Here there are 11 crystals that contain magnesium, and the goal is the one whose elastic constant C44 comes to 8.85 GPa, within 2.00 GPa. Each candidate is calculated separately with LDA, using the unnamed plane-wave code. To start with, this is the formation energy of each candidate from earlier calculations:

\begin{tabular}{lrr}
\hline
candidate & structure & formation energy (eV/atom) \\
\hline
MgSnN2 & R3m & -0.47 \\
Mg4ZnCdSe6 & P3m1 & -1.02 \\
MgSiO3 & R-3 & -3.13 \\
Na2MgCd & P6\_3/mmc & 0.00 \\
Mg6TeSe3S2 & P3m1 & -1.25 \\
Mg5CdSe6 & P3m1 & -1.12 \\
Mg8SiGe2Sn & I4/mmm & -0.25 \\
Mg2ZnCdO4 & P3m1 & -2.15 \\
Mg3Zn2CdSe6 & P3m1 & -0.91 \\
Na2MgHg & P6\_3/mmc & -0.16 \\
Na2MgZn & P6\_3/mmc & 0.10 \\
\hline
\end{tabular}

Earlier results for crystals that contain magnesium show that a higher formation energy mostly goes with a lower elastic constant C44, and we use that to pick the next candidate.

We start with Mg5CdSe6, and its elastic constant C44 comes out as 13.87 GPa. The result is too high, so a crystal with a higher formation energy comes next: Mg3Zn2CdSe6, with a formation energy of -0.91 eV/atom. It gives 14.57 GPa. The result for Mg3Zn2CdSe6 moved away from the target, against the rule of thumb, so the formation energy isn't the whole story. Still, the search goes on. We're above the target, so we pick MgSnN2, whose formation energy of -0.47 eV/atom is higher. That gives 45.88 GPa. That went the wrong way: MgSnN2 takes us further from the target, which shows the formation energy alone doesn't decide it. We keep going. We're above the target, so we pick Na2MgZn, whose formation energy of 0.10 eV/atom is higher. That gives 8.07 GPa. That settles it: this crystal is the one we were looking for.